Which of 9 crystals that contain zinc has a band gap of 0.449 eV, within 0.100 eV? This is answered by calculating the band gap of one candidate at a time, with PBE+D3(BJ) in GPAW. Structural relaxation was done beforehand with PBE, and the values here were calculated on those structures.

The following table shows the mean atomic mass of all candidates, known in advance.

| candidate | structure | mean atomic mass (u) |
|---|---|---|
| ZnCdO2 | R3m | 52 |
| ZnSnAsP | I2_12_12_1 | 72 |
| ZnCdSnO4 | Pmma | 51 |
| Zn3HgS4 | P3m1 | 66 |
| MgZn3Si4N8 | P1 | 28 |
| ZnGa2Cd2GeO8 | Cm | 45 |
| ZnSiN2 | Pna2_1 | 30 |
| Cs2CaZnBr6 | Fm-3m | 85 |
| Zn3Ag3Sn2 | Pmm2 | 95 |

Among crystals that contain zinc, earlier results suggest that the band gap mostly falls as the mean atomic mass rises. The search uses this to choose the next candidate.

1. The first candidate is ZnCdO2, and its band gap comes out as 0.000 eV.
2. To bring the result up, the search picks a crystal with a lower mean atomic mass: ZnGa2Cd2GeO8 (45 u). It gives 0.568 eV.
3. A linear estimate from the last two results places the target near a mean atomic mass of 46 u. The closest remaining candidate is ZnCdSnO4, at 51 u. It gives 0.408 eV.

It matches the target of 0.449 eV, so the search ends here.